For In2AsP (P3m1), we need the biaxial strain in the (0001) plane at which its mean nearest-neighbour distance comes to 2.601 Å within 0.001 Å. We find it with PET-OMat-S+D3(BJ) runs in UPET. Only the settings 0, +1, +2 and +3 % are available for runs.

First, at +1 %: 2.590 Å.

Next comes +3 %, chosen because stretching a crystal usually moves its atoms apart and the value so far is too low. This run gives 2.604 Å.

The target lies between the results at +1 % and +3 %, so the next run is at +2 %. It gives 2.599 Å.

Neither +2 % nor +3 %, which are neighbours among the available settings, gives a result within the tolerance, although 2.601 Å lies between the two. Of these, +2 % is closer, with 2.599 Å. A linear estimate places the target near +2.4 %.